**Worked example: finding the share of I replaced by Br at which RbI (rock salt) reaches a chosen transverse speed of sound**

In this exercise we ask at which share of I replaced by Br the transverse speed of sound of RbI (rock salt) reaches 1.25 km/s, within 0.01 km/s. We answer it with PBEsol calculations in VASP. The available settings are limited to 0, 25, 50, 75 and 100 %.

Our first try is at 50 %, and it comes out at 1.30 km/s. We are above the target and need a second point to find the direction. At 75 %, the result is 1.36 km/s. The last two runs define a straight line that meets the target at around 29 %. At 25 %, the closest setting, we get 1.25 km/s. That is close enough. The setting 25 % gives 1.25 km/s, and the target of 1.25 km/s is met after three runs.